We determine the biaxial strain in the (110) plane for which the volume per atom of Ca3Pb (Cu3Au type) comes to 32.49 Å³, within 0.10 Å³, by a sequence of calculations with PET-OMat-S in UPET 0.3.1. At settings other than -2, -1, 0, +1 and +2 %, no runs could be done.

At 0 %, the first calculation yields 33.03 Å³.
The current result is too high, and stretching a crystal usually gives it more volume. This fixes the side on which the next setting is chosen. At -1 % the calculation gives 32.52 Å³.
With this value the tolerance is met, and the search is complete.